## Selecting among sheets that contain selenium by electron affinity

Goal: an electron affinity of 4.59 eV, within 0.04 eV, among 9 sheets that contain selenium. Candidates are calculated singly with PBE+D4 in CP2K.

Previous calculations supply the mean nearest-neighbour distance for all candidates. They are collected in the following table.

```
candidate,form,mean nearest-neighbour distance (Å)
Bi2TeSe2,single layer,2.94
Sb2Te2Se,2 layers,2.97
Bi2Se3,"parallel, Se over a deeper Se",2.91
Bi2Te2Se,2 layers,3.06
Bi4Te2Se3S,2 layers,2.94
InSe,"parallel, Se over a hollow",2.67
Ga2TeSe,2 layers,2.52
As2Te2Se,single layer,2.65
GaSe,single layer,2.46
```

Earlier results for sheets that contain selenium show that those with a larger mean nearest-neighbour distance mostly have a larger electron affinity. This guides the choice of the next candidate. First comes Bi4Te2Se3S, whose electron affinity is 4.65 eV. This is too high, so the next candidate has a smaller mean nearest-neighbour distance: Bi2Se3, at 2.91 Å. It gives 5.09 eV. The step to Bi2Se3 went the wrong way, contrary to the rule of thumb. The mean nearest-neighbour distance is only part of the picture. Since the value was above the target, As2Te2Se was tried next, with a smaller mean nearest-neighbour distance of 2.65 Å. The result was 3.92 eV. Below the target: the next choice is InSe, with a larger mean nearest-neighbour distance of 2.67 Å, giving 4.61 eV. After four runs, InSe gives 4.61 eV and meets the target.